The transverse speed of sound of CdO (zinc blende) is to be brought to 1.91 km/s, within 0.05 km/s, by varying the share of Cd replaced by Zn. Each run is a PBE calculation in VASP. The accessible settings are limited to 0, 25, 50, 75 and 100 %.

At 50 % the first run gives 2.12 km/s. The result exceeds the target. A second run, at 75 %, shows the direction and gives 2.39 km/s. The last two runs give a linear estimate of about 31 %. At 25 %, the nearest available setting, the result is 1.88 km/s. That is within the tolerance. The search stops here, after three runs.